Runs with PET-OMAD-S in UPET were carried out on ZrPtSi2 (Pmc2_1) to find the strain along [010] under uniaxial stress that gives a transverse strain of −0.888 %, within 0.090 %. The choice of setting is confined to -2, -1, +1 and +2 %, as runs cannot be performed anywhere else.

A first run was made at −2 %, giving 0.950 %.

The result so far is too high. Given that a crystal that is stretched in one direction usually shrinks across it, the appropriate next setting is +1 %, and the value obtained with it is −0.426 %.

A linear estimate from the last two runs places the target near +2.0 %. The closest available setting is +2 %, where −0.833 % was obtained.

The result lies within the tolerance of the target, and no further runs are made. In total, three runs were required.